## Band gap of Nb2S5 (C2) as a function of thickness of a film with (100) faces

For Nb2S5 (C2), the thickness of a film with (100) faces is varied until the band gap reaches 1.030 eV, within 0.020 eV. Each value comes from PBE in VASP. Only the settings 7.8, 11.7, 15.6 and 19.5 Å are available for runs.

The first run, at 19.5 Å, gives 0.655 eV.

Since the first run already sat at the end of the range and fell short of the target, only settings on one side are left. Next is 15.6 Å: 0.706 eV.

The last step went the right way but not far enough, so the next run is at 11.7 Å. It gives 0.708 eV.

Still short of the target, so we continue in the same direction to 7.8 Å and get 1.030 eV.

This meets the target of 1.030 eV within tolerance, and the search ends after four runs in total.